### Search for a specified shear modulus among crystals that contain barium

The objective is to find, among 11 crystals that contain barium, a crystal whose shear modulus is 105 GPa within 2 GPa. Each candidate is calculated separately with PBE in the unnamed code.

Values of the mean nearest-neighbour distance from earlier calculations are available for all candidates and are tabulated below.

```
candidate             structure  mean nearest-neighbour distance (Å)
BaSrHf2O6                  Cmmm                                 2.23
Ba4Zr2SnPbO12            I4/mmm                                 2.28
Ba2SrZr3O9               P4/mmm                                 2.27
Ba4ZrHf2PbO12            I4/mmm                                 2.27
BaSnSO2                  P4/mmm                                 2.39
BaTiO3         cubic perovskite                                 2.18
Ba2TiSnO6                P4/mmm                                 2.18
BaSrIn2O5                    Cc                                 2.21
BaSrHf2O6                P4/mmm                                 2.25
Ba2Hf2S5O                I4/mmm                                 2.56
BaSr3                     Fm-3m                                 4.18
```

Previous results for crystals that contain barium suggest that a larger mean nearest-neighbour distance is mostly accompanied by a lower shear modulus. The next candidate is chosen on this basis. The initial candidate is BaSr3, which gives 6 GPa. The result lies below the target, so Ba2SrZr3O9 is taken next because of its smaller mean nearest-neighbour distance of 2.27 Å. It gives 90 GPa. To raise the result, the next crystal has a smaller mean nearest-neighbour distance: BaTiO3, at 2.18 Å. Its calculation gives 106 GPa. This crystal meets the target of 105 GPa within the tolerance and is the one sought.